Among 16 sheets that contain sulfur, we look for one with a minimum direct gap of 1.81 eV, within 0.07 eV. The minimum direct gap is calculated with r2SCAN+rVV10 using the unnamed plane-wave code, for one candidate after another.

The table below lists the mean nearest-neighbour distance of each candidate, taken from earlier calculations.

| candidate | form | mean nearest-neighbour distance (Å) |
|---|---|---|
| Bi2As2Te2SeS3 | single layer | 2.628 |
| GaIn3Se3S | 2 layers | 2.521 |
| WS2 | 3 layers | 2.406 |
| In2SeS | single layer | 2.553 |
| Sn3Se3S | 2 layers | 2.650 |
| Pt2Sn3S10 | 2 layers | 2.466 |
| ZrSnS4 | single layer | 2.557 |
| Ga3SeS2 | 2 layers | 2.352 |
| Li3ScGa2S6 | single layer | 2.340 |
| Ge2SnSe3S3 | single layer | 2.493 |
| PtSn2Se3S3 | 2 layers | 2.518 |
| MoSeS | single layer | 2.441 |
| W4S3O5 | 2 layers | 2.113 |
| Pb2SeS | single layer | 2.723 |
| Sb4Te4SeS | single layer | 2.793 |
| Ga2Bi2Te2SeS3 | single layer | 2.613 |

In earlier results for sheets that contain sulfur, the mean nearest-neighbour distance and the minimum direct gap have mostly moved in opposite directions, so that a larger mean nearest-neighbour distance usually means a smaller minimum direct gap. We follow this pattern when choosing the next candidate.

The first candidate is Bi2As2Te2SeS3, with a minimum direct gap of 1.04 eV. Below the target: a smaller mean nearest-neighbour distance is needed, and MoSeS, at 2.441 Å, gives 1.65 eV. A straight line through the last two results puts the target at a mean nearest-neighbour distance of about 2.392 Å. Of the remaining candidates, WS2 comes nearest, with 2.406 Å, and gives 1.86 eV. Since the result lies within the tolerance of the target, this is the crystal we were searching for.